This section looks among 8 sheets that contain chlorine for one whose electron affinity lies within 0.10 eV of 3.67 eV. Each candidate was calculated in turn with r2SCAN+D3(BJ) in GPAW 26.7.0. The crystal structures were relaxed beforehand with a different method, PBE+D3(BJ). The band gap of each candidate is known from earlier calculations and is listed in the following table.

| candidate | form | band gap (eV) |
|---|---|---|
| CuCl2 | 3 layers | 0.711 |
| Mg2ZnCl6 | single layer | 5.804 |
| CaCl2 | parallel, Cl over a deeper Cl | 6.097 |
| CdCl2 | 3 layers | 4.279 |
| Al2PCl | single layer | 0.943 |
| CaCdCl4 | 2 layers | 4.613 |
| ZnCl2 | 5 layers | 4.513 |
| MgZnCl4 | 2 layers | 5.190 |

The choice was guided by earlier results for sheets that contain chlorine, in which a larger band gap mostly came with a smaller electron affinity.

1. I began with CuCl2, which gave 6.42 eV.
2. To bring the value down, I chose CaCdCl4, whose band gap is larger at 4.613 eV. Its result was 3.81 eV.
3. With the result too high, a larger band gap was called for, and MgZnCl4 (5.190 eV) came next, giving 3.09 eV.

I found no crystal that meets the target of 3.67 eV. Judging by the values obtained and by the rule used to choose candidates, the sought crystal would have a band gap from 4.613 eV to 5.190 eV. None of the candidates not yet computed lies in this interval. Of those computed, CaCdCl4 came closest, with 3.81 eV.